Question: at which thickness of a film with (001) faces does the electron affinity of ZnS (P4_2/mnm) come to 3.515 eV, within 0.030 eV? I answer it with PBE calculations in GPAW. I relaxed all crystal structures with r2SCAN before these calculations. Runs are possible at 3.8, 7.6, 11.4 and 15.2 Å only.

Starting point 3.8 Å. Result: 2.979 eV.
Since the first run sat at an extreme setting and gave too low a value, only one direction is left to search. The next run used 11.4 Å. It gave 3.609 eV.
Bracketed by 3.8 Å and 11.4 Å. I try 7.6 Å, which lies between, and get 3.531 eV.
That is within the tolerance, so I stop here.